At what pressure does the band gap of MoTeO6 (P4/mbm) come to 0.91 eV, within a tolerance of 0.02 eV? Calculations with r2SCAN in GPAW are used to find out. Calculations for this entry are available only at 0, 5, 10, 15 and 20 GPa.

The search begins at 10 GPa, where the result is 0.81 eV.
The value is too low so far, and with a single data point the direction is not yet known. The second run, at 5 GPa, comes out at 0.69 eV.
A linear estimate from the last two results puts the target near 14.2 GPa, so the next run is at 15 GPa, the closest setting available, and gives 0.92 eV.
With this the result falls inside the tolerance, so no further runs are needed.